**Matching a required minimum direct gap within crystals of three elements**

The search covers 15 crystals of three elements. Target: a minimum direct gap of 2.096 eV, tolerance 0.100 eV. Each candidate is calculated separately with LDA in SIESTA. Before these calculations, all structures had been relaxed with PBEsol.

The mean atomic mass of each candidate is already known and is listed below.

```json
[
  {"candidate": "PbZrO3 (cubic perovskite)", "mean atomic mass (u)": 69},
  {"candidate": "HfTiO4 (Pmn2_1)", "mean atomic mass (u)": 48},
  {"candidate": "TaVO5 (Pmc2_1)", "mean atomic mass (u)": 45},
  {"candidate": "Al5GaSb6 (Pm)", "mean atomic mass (u)": 78},
  {"candidate": "Sr5As3H (P6_3/mcm)", "mean atomic mass (u)": 74},
  {"candidate": "CrBO3 (R-3c)", "mean atomic mass (u)": 22},
  {"candidate": "Rb2AgSb (Cmcm)", "mean atomic mass (u)": 100},
  {"candidate": "HfSi2C3 (P3m1)", "mean atomic mass (u)": 45},
  {"candidate": "HfSiO4 (I-4m2)", "mean atomic mass (u)": 45},
  {"candidate": "CdPO3 (R3)", "mean atomic mass (u)": 38},
  {"candidate": "HfSnO3 (P4mm)", "mean atomic mass (u)": 69},
  {"candidate": "YAlSe3 (R32)", "mean atomic mass (u)": 71},
  {"candidate": "MgAl2O4 (spinel)", "mean atomic mass (u)": 20},
  {"candidate": "W3MoO12 (Pmm2)", "mean atomic mass (u)": 52},
  {"candidate": "Li3SbO4 (I4/mmm)", "mean atomic mass (u)": 26}
]
```

The choice of candidate follows a trend seen in earlier results for crystals of three elements. There, a higher mean atomic mass mostly comes with a smaller minimum direct gap. Rb2AgSb is calculated first. Its minimum direct gap is 1.171 eV. The last value is too low. Moving to a lower mean atomic mass, the next candidate is Al5GaSb6, with 78 u. It gives 0.822 eV. Against the rule of thumb, Al5GaSb6 moved the result away from the target. The mean atomic mass does not determine the outcome alone. The search goes on. To raise the value, a crystal with a lower mean atomic mass is taken: W3MoO12, at 52 u. Its result is 0.174 eV. Contrary to expectation, the result for W3MoO12 moved away from the target. This shows that the mean atomic mass does not account for everything. The search continues from here. To raise the value, a crystal with a lower mean atomic mass is taken: MgAl2O4, at 20 u. Its result is 5.279 eV. By a linear estimate from the last two results, the target lies at a mean atomic mass near 40 u. CdPO3, at 38 u, is the closest remaining candidate and gives 1.505 eV. From a straight line through the two latest results, the target corresponds to a mean atomic mass of about 35 u. The next candidate is Li3SbO4, at 26 u, with a result of 2.101 eV. This is the crystal sought, and the search ends.